Finding the pressure that gives LiNbO3 (R-3c) the wanted volume per atom

At which pressure does the volume per atom of LiNbO3 (R-3c) reach 10.81 Å³, within 0.01 Å³? We answer this with calculations using PBE in the unnamed code. We can only run the calculations at the following settings: -2, -1, 0, 0.3, 0.7, 1.5, 3, 5, 7.5 and 10 GPa. Values in between are not available.

The calculation at 1.5 GPa comes first and gives 10.75 Å³.
Our result is too low, so we need to move the setting. We know that pressure lowers the volume per atom. That points us to 0 GPa, which gives 10.86 Å³.
If we draw a straight line through the last two results, it hits the target at about 0.68 GPa. We run the nearest available setting, 0.7 GPa, and get 10.81 Å³.
This result is within the tolerance, and we are done after three runs.